For Zn3CdO4 (Amm2), the biaxial strain in the (001) plane is varied until the in-plane stress lies within 0.1 GPa of 0.8 GPa. The in-plane stress at each setting is calculated with PBE in VASP. Runs are available only at -1, -0.5, +0.5 and +1 %.

The first run, at -0.5 %, gives -0.4 GPa. Because more stretching needs more tensile stress, a value that is too low calls for a move toward +0.5 %. That run gives 0.4 GPa. From the last two runs, a straight line places the target at roughly +1.00 %, so the nearest available setting, +1 %, is run next and gives 0.8 GPa. This is within the tolerance, and the search ends.

The following table gives every run in the sequence in which it was carried out.

```
strain (%)  in-plane stress (GPa)
-0.5                         -0.4
0.5                           0.4
1                             0.8
```